### Which thickness of a film with (11-20) faces gives Cs2TiBr3Cl3 (R3m) the wanted mean nearest-neighbour distance

Using r2SCAN+rVV10 in the unnamed code, I searched for the thickness of a film with (11-20) faces at which Cs2TiBr3Cl3 (R3m) has a mean nearest-neighbour distance of 2.651 Å, to within 0.001 Å. The available runs cover 3.7, 7.4, 11.1 and 14.8 Å and nothing in between.

Starting at 11.1 Å, I obtain 2.674 Å. The value is too high. With a single run I cannot tell the direction, so I make a second run at 7.4 Å, which gives 2.667 Å. Since the last step fell short, I continue to 3.7 Å and get 2.651 Å. This result meets the target within the tolerance, and three runs were enough.